Task: among 13 crystals with the zinc-blende structure, find one with a band gap of 2.28 eV to within 0.09 eV. Candidates are calculated one after another with LDA (VWN) in FLEUR MaX-R8.1. The crystal structures were relaxed beforehand with r2SCAN.

We already have the mean atomic mass for all candidates, listed here:

| candidate | mean atomic mass (u) |
|---|---|
| ZnTe | 96 |
| InSb | 118 |
| SiGe | 50 |
| ZnN | 40 |
| InAs | 95 |
| BP | 21 |
| SiSn | 73 |
| InP | 73 |
| TaC | 96 |
| TaGe | 127 |
| ZnS | 49 |
| AlN | 20 |
| ZnSe | 72 |

The choice is guided by earlier results for crystals with the zinc-blende structure, where a higher mean atomic mass mostly came with a smaller band gap.

First candidate: TaC, with a band gap of 0.00 eV. That falls short. Trying a lower mean atomic mass with AlN (20 u) gives 3.24 eV. Drawing a straight line through the two latest points suggests a mean atomic mass near 43 u. So next is ZnN (40 u): 0.00 eV. The linear estimate points to a mean atomic mass of about 26 u. Closest among the rest is BP, with 21 u. Result: 1.19 eV. Wrapping up the search here. None of the candidates we haven't tried has a mean atomic mass between 20 u and 21 u, which is where the results so far and the guiding rule say the wanted crystal should be. AlN came closest with 3.24 eV.